We look for a crystal with a maximum zone-centre phonon frequency without LO shift of 638.04 cm⁻¹, give or take 20.00 cm⁻¹, among 11 crystals that contain oxygen. Each candidate is calculated in turn with PBEsol+U in VASP.

Earlier calculations provide the mean nearest-neighbour distance of every candidate, as summarized in the following table.

```
candidate                  mean nearest-neighbour distance (Å)
CdO (wurtzite)                                            2.19
ZnCdO2 (P4/mmm)                                           2.24
LaCuO2 (R-3m)                                             1.94
MgO (wurtzite)                                            1.97
MoPbO3 (cubic perovskite)                                 2.15
Ba2TiPbO6 (Fm-3m)                                         2.19
HfSi2GeO8 (Immm)                                          1.83
SrMoO3 (cubic perovskite)                                 2.15
HgSO4 (F-43m)                                             1.59
PbTiO3 (P4mm)                                             2.04
TiSnO4 (I-4m2)                                            2.00
```

In crystals that contain oxygen, as earlier results show, the maximum zone-centre phonon frequency without LO shift mostly decreases as the mean nearest-neighbour distance becomes larger. This served as our guide in the search. For HgSO4, the first candidate, the calculated maximum zone-centre phonon frequency without LO shift is 1087.96 cm⁻¹. The result is above the target. We therefore pick PbTiO3, whose mean nearest-neighbour distance is larger at 2.04 Å, and obtain 563.78 cm⁻¹. A straight-line estimate through the latest two results gives a mean nearest-neighbour distance of about 1.98 Å. Of the candidates not yet calculated, MgO lies nearest, at 1.97 Å, and yields 526.19 cm⁻¹. With MgO the value went the wrong way, contrary to the rule of thumb. This shows that the mean nearest-neighbour distance alone does not decide the result, and the search goes on. Since the value is too low, the next choice is HfSi2GeO8, with a smaller mean nearest-neighbour distance of 1.83 Å. Its result is 913.56 cm⁻¹. The next candidate is chosen with a straight line through the last two results, which meets the target at a mean nearest-neighbour distance of about 1.93 Å. This is closest to LaCuO2 (1.94 Å), which gives 637.52 cm⁻¹. This crystal therefore meets the requirement, which completes the search after five runs.